The question here is which strain along [001] under uniaxial stress gives Sb4Te3S3 (C2/m) a volume per atom of 27.795 Å³, to within 0.020 Å³. Calculations with LDA, run in CP2K 2026.2, are used to answer it. We can perform runs at -2.4, -1.2, 0, +1.2 and +2.4 %, but at no other settings.

The first run, at 0 %, gives 27.928 Å³.

Because stretching a crystal usually gives it more volume, a result that is too high tells us which side to search next. The protocol takes −1.2 % and obtains 27.806 Å³.

The result lies close enough to the target of 27.795 Å³, and the search stops after two runs.